Among 10 crystals of four elements, one with a longitudinal speed of sound of 3.599 km/s, within 0.100 km/s, was sought. Candidates were calculated one after another with PBE in VASP. The mean nearest-neighbour distance of each candidate was known from earlier calculations and is listed below.

\begin{tabular}{lrr}
\hline
candidate & structure & mean nearest-neighbour distance (Å) \\
\hline
Li3Al2GaO6 & P31m & 1.7960 \\
Al6AsPN4 & Cm & 1.9937 \\
Mg3CdTe3S & Pmm2 & 2.6635 \\
Zn2CdHgS4 & P3m1 & 2.4330 \\
Mg3CdTe2Se2 & Cmm2 & 2.6785 \\
CaMg2AsN & C2/m & 2.2553 \\
GaIn2SbAs2 & P-3m1 & 2.8344 \\
Al3GaSb2P2 & P-4m2 & 2.5119 \\
ZrHfPb2O6 & R3m & 2.1262 \\
KAgSnF6 & F-43m & 2.1826 \\
\hline
\end{tabular}

For crystals of four elements, earlier results indicated that the longitudinal speed of sound was mostly lower when the mean nearest-neighbour distance was larger. Candidates were picked on that basis. First, Mg3CdTe3S was calculated. Its longitudinal speed of sound came out as 3.796 km/s. Too high. A larger mean nearest-neighbour distance was sought, and Mg3CdTe2Se2, at 2.6785 Å, gave 3.809 km/s. Against expectation, Mg3CdTe2Se2 moved the result away from the target, showing that the mean nearest-neighbour distance did not account for everything. The search continued. Since the value exceeded the target, GaIn2SbAs2 was chosen for its larger mean nearest-neighbour distance of 2.8344 Å. Its result was 3.531 km/s. This crystal met the target, so the search stopped here.